# Finding the pressure that gives ScAlO3 (R-3c) a target lattice parameter c

At which pressure does the lattice parameter c of ScAlO3 (R-3c) come to 12.321 Å, within 0.020 Å? We answer this with r2SCAN calculations in the unnamed code. Runs are available at 0, 5, 10, 15 and 20 GPa and at no other setting.

We start at 10 GPa and obtain 12.201 Å. The value so far is too low. Since pressure usually shortens the lattice parameters, the search moves to 0 GPa, which gives 12.452 Å. A straight line through the last two runs reaches the target at about 5.2 GPa. The nearest available setting, 5 GPa, gives 12.320 Å. This is within the tolerance, so the search ends.